The question is at which biaxial strain in the (0001) plane the density of states near the Fermi level of HfTaSiC (R3m) reaches 0.754 states/eV per atom, within 0.010 states/eV per atom. It is answered by calculations with PBE in GPAW 26.7.0. At settings other than -1.2, 0, +1.2 and +2.4 %, no runs could be done.

At 0 %, the first calculation yields 0.615 states/eV per atom. Being too low, the result calls for a change of setting whose direction is not yet known. The run at +1.2 % gives 0.706 states/eV per atom. Since the result moved toward the target without reaching it, the next run is made further on, at +2.4 %. It yields 0.756 states/eV per atom. With this value the tolerance is met, and the search is complete.